The task was to find the biaxial strain in the (0001) plane that brought the density of BaSr2Ti3O9 (P-3m1) to 5.12 g/cm³, within 0.01 g/cm³. Each run was a SevenNet-l3i5 calculation done in SevenNet. We restricted ourselves to 0, +0.8, +1.6 and +2.4 %, because no calculations could be carried out at any other setting.

Our first run was at 0 %. It gave 5.29 g/cm³. We were too high at this stage. Since stretching a crystal usually lowers its density, we moved to +0.8 %, on the side that should correct this. That run gave 5.23 g/cm³. A straight line through the last two runs reached the target at about +2.27 %. The nearest setting available was +2.4 %, which gave 5.12 g/cm³. That was close enough, and the search ended here.